The question is at which biaxial strain in the (0001) plane the volume per atom of FeNiPt (P3m1) reaches 12.91 Å³, within 0.02 Å³. This is answered by calculations with PBEsol in Quantum ESPRESSO. Calculations can be carried out at 0, +1, +2 and +3 % only.

At +1 %, a value of 12.74 Å³ is obtained.
The value so far is too low. Since stretching a crystal usually gives it more volume, the next run uses +3 %, which gives 13.06 Å³.
A straight line through the last two runs reaches the target at about +2.1 %. The nearest available setting is +2 %, which gives 12.90 Å³.
With this, the tolerance is satisfied and the search was stopped.